To identify a crystal with a band gap of 0.91 eV (tolerance 0.04 eV) among 10 crystals of space group P31m that contain selenium, candidates were calculated sequentially with r2SCAN in VASP 6.6.1. Values of volume per atom for each candidate, from earlier calculations, are listed below.

```
candidate      volume per atom (Å³)
Cd12TeSe2S9                  26.750
CdHg5Se6                     29.597
Zn6Cd6Te2SeS9                24.178
Zn6Te5Se                     27.568
Zn6Cd6TeSe2S9                23.706
Cd12Te2SeS9                  27.220
Cd6Te5Se                     34.146
Cd3Te2Se                     33.078
Cd5HgSe6                     29.059
Mg3Zn5CdSe9                  24.485
```

Earlier results show that band gaps of crystals of space group P31m that contain selenium mostly fall as their volumes per atom rise. The choice of candidates follows this. The search starts with CdHg5Se6, which gives 0.00 eV. Since the value is below the target, Zn6Cd6TeSe2S9 is chosen next for its smaller volume per atom of 23.706 Å³. It yields 1.48 eV. From a straight line through the two most recent results, the target lies at a volume per atom of about 25.975 Å³. The next run is therefore Cd12TeSe2S9 (volume per atom 26.750 Å³), giving 0.94 eV. The crystal therefore matches the target, and no further candidates are needed.